Calculations with G0W0@PBE, performed in ABINIT, are used to determine the biaxial strain in the (0001) plane at which ZrPCl (P3m1) attains a minimum direct gap of 2.657 eV, to within 0.020 eV. The geometries were not optimised in this step, having previously been relaxed with PBE+D3(BJ). The set of settings at which calculations were possible is limited to -1.6, -0.8, 0, +0.8 and +1.6 %.

A first run is made at 0 %, giving 2.531 eV. As the value is too low and the direction of change is not yet known, a further calculation is performed at +1.6 %. It gives 2.660 eV. The target is thus reached within the tolerance, and the search ends here. An interpolation between the runs places the exact value of 2.657 eV at approximately +1.563 %.